Finding the strain along [0001] under uniaxial stress that gives AlGa2InO6 (R3) the wanted band gap

The goal is a band gap of 2.416 eV for AlGa2InO6 (R3), within 0.007 eV. We change the strain along [0001] under uniaxial stress and calculate the band gap with PBEsol, using GPAW 26.7.0. The structures used here come from an earlier relaxation with PBE, which is another method. The available settings are -2, -1, 0, +1 and +2 %. No other values can be used.

At 0 %, the first run gives 2.380 eV. This is too low. One run does not show which way to go. So we make a second run at +2 %. It gives 2.283 eV.

A straight line through the last two points crosses the target near −0.7 %. The closest setting we can run is −1 %. It gives 2.412 eV. This is close enough to 2.416 eV. We stop after three runs.